# Selecting from sheets that contain gallium a crystal with a chosen ionisation energy

Which of 16 sheets that contain gallium reaches an ionisation energy of 5.1 eV, within 0.1 eV, is settled by calculation. With HSE06@PBE in GPAW 26.7.0, the candidates are treated one at a time. The crystal structures had been relaxed beforehand with another method, PBE+D3(BJ).

For each candidate, the band gap is already known from previous calculations, and the table below gathers them.

| candidate | form | band gap (eV) |
|---|---|---|
| GaS | turned 180°, S over Ga | 2.823 |
| Ga3InSe2S2 | 2 layers | 2.321 |
| Ga4TeSe2S | 2 layers | 2.054 |
| GaIn3Se3S | 2 layers | 1.744 |
| GaAgBr4 | single layer | 2.617 |
| Li3AlGa2S6 | 2 layers | 3.308 |
| GaIn2Se2S | single layer | 2.324 |
| GaInSeS | turned 180°, Se over a hollow | 1.851 |
| AlGaIn2Se6 | single layer | 1.920 |
| Ga3Se2S | single layer | 2.984 |
| LiGaCl4 | single layer | 4.571 |
| GaTe | turned 180°, Te over Ga | 1.305 |
| Ga3In3Te2Se4 | single layer | 2.181 |
| Ga3SeS2 | single layer | 3.099 |
| GaSe | parallel, Se over a hollow | 2.200 |
| Ga2In2TeS3 | 2 layers | 1.744 |

Among sheets that contain gallium, a larger band gap has mostly gone together with a higher ionisation energy in earlier results, and the search makes use of this.

The search starts with GaInSeS. Its ionisation energy is 6.3 eV.

This is too high, so the next candidate should have a smaller band gap: GaTe, with a band gap of 1.305 eV. It gives 5.1 eV.

This is the crystal we sought: GaTe, with 5.1 eV, found after two runs.